# Screening crystals of space group Cm that contain selenium for a target minimum direct gap

We search 11 crystals of space group Cm that contain selenium for a minimum direct gap of 0.5 eV, within 0.1 eV, running GLLB-SC in GPAW 26.7.0 on a single candidate at each step. All calculations use structures relaxed beforehand with r2SCAN+D3(BJ).

The mean atomic mass of each candidate is already known and appears in the table below.

```
candidate   mean atomic mass (u)
Sb4Te2Se3S                 101.1
WMo3Se6S2                   84.1
ZrSn2Se3S3                  73.5
BiSb3Se6                   104.8
WMoSe4                      99.3
GaIn5Se4S2                  85.3
Ga4In2SeS5                  62.3
Ga6TeSe5                    78.4
TiPt2Se4S2                  90.9
Pt2Sn2SeS7                  77.6
In2SeS                      85.2
```

The search draws on earlier results for crystals of space group Cm that contain selenium, which show that a higher mean atomic mass mostly comes with a smaller minimum direct gap.

The search begins with Ga6TeSe5. Its minimum direct gap comes out at 1.6 eV.

To bring the result down toward the target, we choose a higher mean atomic mass: BiSb3Se6 with 104.8 u, giving 0.5 eV.

This crystal is the one the search looks for, so the search ends here.